Finding the strain along [11-20] under uniaxial stress at which SiC (P3m1) reaches a wanted transverse strain

At which strain along [11-20] under uniaxial stress does the transverse strain of SiC (P3m1) reach -0.43 %, within 0.04 %? We answer this with HISS calculations in the unnamed code. Runs can be performed at -3, -1.5, +1.5 and +3 %, but not at any intermediate setting.

At -1.5 %, the first result is 0.21 %. So far the value is too high. We know that a crystal that is stretched in one direction usually shrinks across it, so the search continues with +1.5 % and obtains -0.22 %.

By a linear estimate the target lies near +3.0 %. The nearest setting we can use is +3 %, which gives -0.44 %. This lies within the tolerance, which completes the search.

All the runs described above appear in the following table, in the order in which they were made.

```
strain (%)  transverse strain (%)
-1.5                         0.21
1.5                         -0.22
3                           -0.44
```